**Searching crystals of space group P3_121 for the desired minimum direct gap**

The aim here is to find which of 14 crystals of space group P3_121 has a minimum direct gap of 7.14 eV within 0.30 eV, calculating the minimum direct gap with r2SCAN in VASP for one candidate at a time. Known from earlier work, the mean nearest-neighbour distance of each candidate appears in the table below.

| candidate | mean nearest-neighbour distance (Å) |
|---|---|
| InSbO4 | 1.911 |
| BeF2 | 1.546 |
| B2O3 | 1.368 |
| SiSe2 | 2.297 |
| SnO2 | 1.950 |
| InNO4 | 1.510 |
| GaPO4 | 1.580 |
| In2O3 | 2.137 |
| HgTe | 2.716 |
| CdF2 | 2.232 |
| BeBr2 | 2.196 |
| GeSe2 | 2.382 |
| Te | 2.834 |
| BNO4 | 1.396 |

For crystals of space group P3_121, previous results indicate that the minimum direct gap is mostly smaller when the mean nearest-neighbour distance is larger, and the search made use of this.

The first candidate is InSbO4, whose minimum direct gap comes out as 2.36 eV. To raise the value, the search moves to a smaller mean nearest-neighbour distance and takes BNO4 (1.396 Å), which gives 6.03 eV. Since the result lies below the target, the next candidate has a smaller mean nearest-neighbour distance. It is B2O3, at 1.368 Å, and it gives 7.61 eV. Taken together, the results so far and the rule guiding the search place the sought crystal at a mean nearest-neighbour distance between 1.368 Å and 1.396 Å. None of the untried candidates falls in that interval, so the search ends here without a match. The nearest result was that of B2O3, at 7.61 eV.